The goal is a density of 9.53 g/cm³ for Cu3Ag3Sn2 (Pmm2), within 0.04 g/cm³. We vary the pressure and calculate with AM05 in SIESTA 5.4.2. Calculations are available only at 0, 2.5, 5 and 10 GPa.

We start at 5 GPa. This gives 9.94 g/cm³. Because pressure raises the density, a result that is too high points to 0 GPa. That setting gives 9.54 g/cm³. This is within the tolerance of the target, so the search stops.